Using VASP 6.6.1 at the PBE level, we search for the biaxial strain in the (0001) plane that brings the mean nearest-neighbour distance of ZnSiN2 (R-3m) to 1.969 Å within 0.002 Å. Runs are available at -3, -2, -1 and 0 % and at no intermediate values.

We start at 0 % and obtain 2.003 Å. Because stretching a crystal usually moves its atoms apart, a result that is too high points to -2 % as the next setting. This run gives 1.980 Å. Next comes -3 %, the setting closest to the linear estimate of about -3.0 %. It gives 1.969 Å. Since this matches the target of 1.969 Å within the tolerance, no further runs are needed.